### Finding the pressure that gives GaB2PN2 (P3m1) a chosen band gap

At which pressure does the band gap of GaB2PN2 (P3m1) reach 1.23 eV, within 0.01 eV? This section answers the question with HSE06@PBE calculations in GPAW. Note the two steps: the structures were relaxed with LDA, and the properties were calculated afterwards with a different method. You may choose only among 0, 5, 10 and 15 GPa, since no other settings can be run.

We start at 0 GPa. This gives 1.39 eV. The first run was made at an extreme setting, and the result was above the target. This leaves settings on one side only. We therefore try 10 GPa next and obtain 1.23 eV. This is within the tolerance, so the search ends after two runs.